This entry searches 13 crystals that contain bismuth for an effective electron mass of 0.548 mₑ, allowing a deviation of 0.020 mₑ. Each candidate is calculated separately with PBE in GPAW.

For each of the candidates, the band gap is already known from previous calculations and is shown below.

| candidate | structure | band gap (eV) |
|---|---|---|
| LaAl2BiO6 | R32 | 2.641 |
| LiBiO2 | I4_1/amd | 0.532 |
| Ca2Mg4Bi3As | Cm | 0.494 |
| KMgBi | P4/nmm | 0.460 |
| K2CuBiCl6 | Fm-3m | 0.910 |
| BiSbS3 | C2 | 1.272 |
| K3BiS4 | Cmc2_1 | 1.216 |
| Tl3BiSe3 | R3m | 0.976 |
| NaBiSe2 | P3m1 | 1.291 |
| CaSnBi2O6 | R-3 | 2.848 |
| K8Ag2Au2Bi3Sb | Cm | 0.954 |
| Bi4PIO4 | C2/m | 0.439 |
| Bi4PBrO4 | C2/m | 0.426 |

For crystals that contain bismuth, previous results indicate that the effective electron mass is mostly larger where the band gap is larger. The choice of the next candidate is based on this trend.

The first candidate is LiBiO2, for which the effective electron mass comes out as 0.185 mₑ. As the result falls short of the target, the next candidate should have a larger band gap. NaBiSe2, with 1.291 eV, gives 0.551 mₑ. This value agrees with the target of 0.548 mₑ within the tolerance, so this crystal is the one sought.